For HfO2 (fluorite), the task is to tune the isotropic strain until the pressure is 4.98 GPa, within 2.00 GPa. Each setting is calculated with PBE in the unnamed code. We can run the calculation at -1.98, -1.37, -0.69, +0.81 and +5.35 %, but not at settings between these values.

At +0.81 %, the starting point, the result is -5.65 GPa. Our current value was too low. Physics helps here: compressing the lattice raises the pressure. That fixes the side of the next setting, -1.37 %, and the run there gave 11.11 GPa.

A linear estimate from the two most recent runs gives about -0.57 %. The nearest available setting is -0.69 %, which yields 5.34 GPa. The value is within the tolerance, and we stopped the search at this point, after three runs in total.